Searching tantalum-doped crystals for a chosen substitution energy

Among 13 tantalum-doped crystals, we search for one whose substitution energy equals −2.1 eV to within 0.1 eV. Each candidate is calculated in turn with PBE+D3(BJ) in VASP. Each candidate's change in volume per atom is known from earlier calculations. These values are shown below.

| candidate | crystal structure | defect | change in volume (%) |
|---|---|---|---|
| NbMoSe4 | P-6m2 | Ta-doped, cell of 24 atoms | 0.5 |
| ZrMoTeS3 | P3m1 | Ta-doped, cell of 24 atoms | −1.5 |
| NbSeS | P-6m2 | Ta-doped, cell of 24 atoms | 0.2 |
| NbMoS4 | Pmma | Ta-doped, cell of 24 atoms | 0.2 |
| ReW2MoS8 | Pmm2 | Ta-doped, cell of 24 atoms | 0.9 |
| GeSeS | P3m1 | Ta-doped, cell of 27 atoms | 2.6 |
| W4Se7S | P3m1 | Ta-doped, cell of 36 atoms | 0.3 |
| NbWTeSe3 | P3m1 | Ta-doped, cell of 24 atoms | 0.1 |
| ZrSe2 | CdI2 type | Ta-doped, cell of 27 atoms | −2.1 |
| TiSnSeS3 | P3m1 | Ta-doped, cell of 24 atoms | 0.2 |
| W2TeSe3 | P3m1 | Ta-doped, cell of 24 atoms | 0.5 |
| NbWSeS3 | P3m1 | Ta-doped, cell of 24 atoms | 1.2 |
| NbWSe3S | P3m1 | Ta-doped, cell of 24 atoms | 0.9 |

Earlier results give a useful pointer here: among tantalum-doped crystals, those with a larger change in volume per atom tend, in most cases, to have a lower substitution energy. Starting with Ta-doped NbWSe3S, we obtain a substitution energy of −0.7 eV. As the value is too high, the next candidate should have a larger change in volume per atom. For Ta-doped GeSeS, with 2.6 %, the calculation gives −2.1 eV. Since this result falls within the tolerance, this is the crystal that was sought, found after two runs.